**Mean nearest-neighbour distance of SiGeO4 (Cmmm) as a function of pressure**

For SiGeO4 (Cmmm), the mean nearest-neighbour distance is to be brought to 1.802 Å, within 0.001 Å, by choice of pressure. Each run is a calculation with PBEsol+D3 in SIESTA. The calculations are restricted to the settings 0, 1.5, 3 and 6 GPa.

Starting at 0 GPa gives 1.809 Å.

The current result is too high. It is known that pressure usually brings the atoms closer together. The search therefore moves to 1.5 GPa, which yields 1.806 Å.

Fitting a straight line to the last two runs gives roughly 3.5 GPa. The closest setting is 3 GPa, where the value is 1.802 Å.

The result lies within the tolerance, and the search stops here, after three runs.

The runs described above are listed below in the order in which they were made.

| pressure (GPa) | mean nearest-neighbour distance (Å) |
|---|---|
| 0 | 1.809 |
| 1.5 | 1.806 |
| 3 | 1.802 |